We want the uniaxial stress of MoS2 (P6_3/mmc) to come to -3.3 GPa, within 0.3 GPa, by changing the strain along [1-100] under uniaxial stress. Calculations with SevenNet-0+D3(BJ) in SevenNet 0.13.0 show when it does. Only the settings -2, -1, +1 and +2 % are available for runs.

A first run at -1 % gives -1.6 GPa. The value is too high. Since more stretching needs more tensile stress, the next setting to try is -2 %, which gives -3.2 GPa. This is within the tolerance, so the search stops here.